For Zr3NbMo2N6 (Cm), we search for the biaxial strain in the (010) plane that brings the in-plane stress to -5.693 GPa, allowing a deviation of 0.500 GPa. All runs use PET-MAD-S 1.6 in UPET 0.3.1. Only the following settings are available for runs: -1, -0.5, +0.5 and +1 %.

A first calculation at -0.5 % yields -2.761 GPa. Because more stretching needs more tensile stress, a result that is too high points toward -1 %. Running at -1 %, we obtain -5.447 GPa. The value falls within the tolerance, so no further runs are needed. In all, the search took two runs.